**Selecting from crystals of space group P2_1/m by minimum direct gap**

To find a crystal among 9 crystals of space group P2_1/m with a minimum direct gap of 2.618 eV, within 0.100 eV, the candidates were calculated one by one with PBEsol, using GPAW 26.7.0. Relaxation of the crystal structures had been carried out beforehand with PBE. The following table lists the known mean atomic mass of each candidate.

| candidate | mean atomic mass (u) |
|---|---|
| BaCSNCl | 46.2 |
| BaCNClO | 43.0 |
| ZrHfSe4 | 97.6 |
| HfTiO4 | 48.4 |
| TaNbO5 | 50.6 |
| ZrHfO4 | 55.6 |
| GeSn2Te2Se | 107.4 |
| CaMgH4 | 11.4 |
| Si2GeN4 | 26.4 |

In selecting candidates, I relied on the trend found earlier for crystals of space group P2_1/m: those with a higher mean atomic mass mostly showed a smaller minimum direct gap. For the first candidate, TaNbO5, the calculation gave a minimum direct gap of 2.063 eV. The value fell short of the target, and BaCNClO, whose mean atomic mass of 43.0 u was lower, was calculated next. It gave 5.242 eV. A linear estimate from the last two results put the target near a mean atomic mass of 49.3 u. The closest remaining candidate was HfTiO4 (48.4 u), which gave 3.396 eV. The search ended without a match. Based on the results and the rule that guided the search, the wanted crystal should have had a mean atomic mass between 48.4 u and 50.6 u, but none of the untried candidates fell in that range. The closest result was that of TaNbO5, at 2.063 eV.